I want to find the strain along [0001] under uniaxial stress at which the volume per atom of YSc2In2N5 (R3m) reaches 12.406 Å³, within 0.008 Å³, using PBEsol calculations in VASP. Runs are possible at 0, +0.75, +1.5 and +2.25 % and at no other setting.

I started at 0 % and got 12.349 Å³. So far the result is too low. I know that stretching a crystal usually gives it more volume, so the next setting to try was +1.5 %. It gave 12.460 Å³. A straight line through the last two runs reaches the target at about +0.77 %. The nearest setting available is +0.75 %, which gives 12.404 Å³. Good enough: the result is within tolerance, and I made three runs in total.